This part records a search among 11 crystals of space group I4/mmm that contain palladium for a basal-plane Drude plasma energy of 7.26 eV, within 0.10 eV. Each candidate was calculated on its own with r2SCAN in the unnamed plane-wave code. From earlier calculations I already have the Fermi velocity of every candidate. They are listed here:

| candidate | mean Fermi velocity (×10⁵ m/s) |
|---|---|
| Pd3Sn | 8.5 |
| Cu3Pd | 8.3 |
| TaPd2 | 4.6 |
| MgPd3 | 3.1 |
| Pd3Mo | 4.0 |
| InCuPd2 | 10.7 |
| Ag3Pd | 11.1 |
| AuPd3 | 2.4 |
| PdPt2 | 3.4 |
| Au3Pd | 9.9 |
| Ti2Pd | 4.4 |

I chose candidates using a trend from earlier results for crystals of space group I4/mmm that contain palladium. Within this group, a higher Fermi velocity is mostly accompanied by a higher basal-plane Drude plasma energy.

For the first candidate, Pd3Mo, I obtained 5.55 eV. To bring the value up, I turned to a crystal with a higher Fermi velocity. That was Pd3Sn, at 8.5 ×10⁵ m/s, which gave 5.70 eV. The value lies below the target, so I went on to Ag3Pd, whose Fermi velocity is higher (11.1 ×10⁵ m/s). It gave 7.29 eV. With this result within the tolerance, the search is over after three runs, and this is the crystal I was after.